### Screening of crystals that contain tantalum for a given density of states near the Fermi level

This section searches 14 crystals that contain tantalum for a density of states near the Fermi level of 0.461 states/eV per atom ± 0.020 states/eV per atom. Calculations use HSE06 in the unnamed code, one candidate at a time. Crystal structures were relaxed with r2SCAN before these calculations. Each candidate is listed with its known mean atomic mass.

| candidate | structure | mean atomic mass (u) |
|---|---|---|
| TaSn2 | I4/mcm | 139.5 |
| TaAlCo2 | Heusler | 81.4 |
| Ta3CN2 | Amm2 | 97.1 |
| Ta3Mo5 | Im-3m | 127.8 |
| ZrTaVSi6 | P2 | 54.6 |
| TaWMo2As4 | Pmm2 | 107.0 |
| TaNi3 | I4/mmm | 89.3 |
| Ta2NbWSi4 | Pmm2 | 93.9 |
| Ta2WMo3 | P4/mmm | 138.9 |
| ZrTaNbRu3 | P4mm | 111.4 |
| TaCo2Mo | Cmmm | 98.7 |
| Ta2WN3 | Amm2 | 98.0 |
| Ta2AlC | P6_3/mmc | 100.2 |
| Ta2Nb2CN3 | P3m1 | 75.2 |

Earlier results for crystals that contain tantalum show that those with a higher mean atomic mass mostly have a higher density of states near the Fermi level. This guides the choice of candidates.

The first candidate is Ta2WMo3. Its density of states near the Fermi level is 0.383 states/eV per atom.

This is too low, so a crystal with a higher mean atomic mass is next: TaSn2, with 139.5 u. It gives 0.474 states/eV per atom.

This crystal is the one that was looked for.